Point defects in crystals that contain oxygen screened by substitution energy

This search looked among 12 point defects in crystals that contain oxygen for one with a substitution energy of -2.91 eV, within 0.20 eV. Candidates were calculated one after another using MACE-MPA-0+D3(BJ) in MACE 0.3.16.

For each candidate, the change in volume per atom from earlier calculations is given here.

```
candidate   crystal structure                      defect  change in volume (%)
GaInO3                    R32  Si-doped, cell of 40 atoms                  -1.2
Mg2GeO4                spinel  In-doped, cell of 56 atoms                   1.7
HfSi2SnO8                Cmm2  Cl-doped, cell of 24 atoms                   4.3
Te6Br2O11                Cmcm  Bi-doped, cell of 38 atoms                   0.8
NaLiNb2O6                  R3  Hg-doped, cell of 40 atoms                   2.3
Mg3ZnGe2O8               R-3m  Si-doped, cell of 28 atoms                  -1.8
MgSiO3                   Imm2   B-doped, cell of 30 atoms                  -0.9
Ba2LaNbO6                C2/m   P-doped, cell of 40 atoms                   2.8
ZnGeO3                    R-3  Cd-doped, cell of 40 atoms                   1.9
ZrHfO4                  P-4m2  La-doped, cell of 24 atoms                   5.9
Cd2SeSO8                   Pm  In-doped, cell of 24 atoms                  -1.1
Ba2ZrSnO6               Fm-3m  Sb-doped, cell of 40 atoms                  -0.2
```

In earlier results for point defects in crystals that contain oxygen, those with a larger change in volume per atom mostly also had a higher substitution energy, and this trend guided the search.

1. Si-doped GaInO3 was taken as the first candidate. Its substitution energy was -1.44 eV.
2. The result was above the target, and the next candidate was chosen with a smaller change in volume per atom. This was Si-doped Mg3ZnGe2O8 (-1.8 %), which gave -2.95 eV.

This crystal met the target of -2.91 eV and was therefore the one sought.